### Tuning the mean nearest-neighbour distance of BaSrHf2O6 (P4/mmm) by strain along [010] under uniaxial stress

At which strain along [010] under uniaxial stress does the mean nearest-neighbour distance of BaSrHf2O6 (P4/mmm) reach 2.2507 Å, within 0.0004 Å? Calculations with SevenNet-0 in SevenNet answer the question. Calculations are available only at -2, -1, 0, +1 and +2 %.

Starting at 0 %, the result is 2.2489 Å. The value found up to this point is too low. Stretching a crystal usually moves its atoms apart, so the search moves to +2 %, where the result is 2.2505 Å. The target is reached within the tolerance, and the search finishes here.